The question is which of 11 crystals of space group R-3c has an elastic constant C33 of 177.6 GPa, to within 8.0 GPa. Candidates are calculated one after the other with r2SCAN in the unnamed code.

The mean nearest-neighbour distance of every candidate is known from earlier calculations. The following table collects these values.

```
candidate  mean nearest-neighbour distance (Å)
Ga2O3                                    1.925
Rh2O3                                    2.035
AlBO3                                    1.487
In2S3                                    2.569
AlInO3                                   1.940
Ni2CuSn3                                 2.544
In2O3                                    2.130
Y2O3                                     2.236
Al2O3                                    1.856
Sc2O3                                    2.065
GaBO3                                    1.499
```

Earlier work on crystals of space group R-3c links the mean nearest-neighbour distance to the elastic constant C33 inversely. Where the mean nearest-neighbour distance is larger, the elastic constant C33 mostly falls. This guides the selection. The first candidate is AlBO3. Its elastic constant C33 comes out as 354.1 GPa. This result is too high. A crystal with a larger mean nearest-neighbour distance is taken next. This is Sc2O3, with a mean nearest-neighbour distance of 2.065 Å, and it gives 265.4 GPa. Since the result is too high, a candidate with a larger mean nearest-neighbour distance is chosen. Y2O3 has a mean nearest-neighbour distance of 2.236 Å and gives 182.8 GPa. This is the crystal that was looked for. No further candidate needs to be examined.